### Tuning the lattice parameter b of Ni4Si3Ge (Pm) by share of Ni replaced by Co

Target: a lattice parameter b of 3.3292 Å for Ni4Si3Ge (Pm), within 0.0300 Å. I vary the share of Ni replaced by Co and calculate with PBEsol, using VASP. Only 0, 25, 50, 75 and 100 % can be computed, so I stay with those.

I begin with 0 % and get 3.3940 Å.

I started at one end of the available settings and the value was too high. Every remaining setting lies on one side. With 50 % the value is 3.1735 Å.

A linear estimate gives about 15 %. I take 25 %, the nearest setting, and get 3.2470 Å.

There is no setting to report. The target sits between the results for the adjacent settings 0 % and 25 %, and neither is close enough. Of the two, 0 % is closer (3.3940 Å). On a straight line between them, 3.3292 Å corresponds to about 11 %.

For reference, I list the runs above in chronological order.

```
share replaced (%),b (Å)
0,3.3940
50,3.1735
25,3.2470
```